This section searches 13 crystals of space group C2/m for one whose transverse speed of sound is 2.3 km/s, within 0.1 km/s. Each candidate is calculated separately with MACE-MPA-0 in MACE. The table below lists each candidate together with its mean atomic mass, which is already known.

```
candidate  mean atomic mass (u)
TiRu3O8                   39.92
MgTiO3                    24.03
TiRuSb2O6                 48.85
Li4MgCdO4                 22.85
Al4CoCu                   38.40
Ca2TaBiO6                 56.61
Sr3Pt2O7                  63.75
Sr2HfPbO6                 65.69
Mg4HfSnO8                 37.32
Ni3Bi4                   144.57
Mg3Zn2O5                  28.37
Fe2Ni3Pt3                109.13
Fe3Pd                     68.49
```

For crystals of space group C2/m, a higher mean atomic mass has in earlier results usually been accompanied by a lower transverse speed of sound. The next candidate was selected accordingly.

Sr2HfPbO6 is calculated first and gives 3.0 km/s. The value exceeds the target. The next candidate therefore has a higher mean atomic mass: Fe2Ni3Pt3, at 109.13 u, which gives 2.3 km/s. As the result lies within the tolerance, the search ended with this crystal.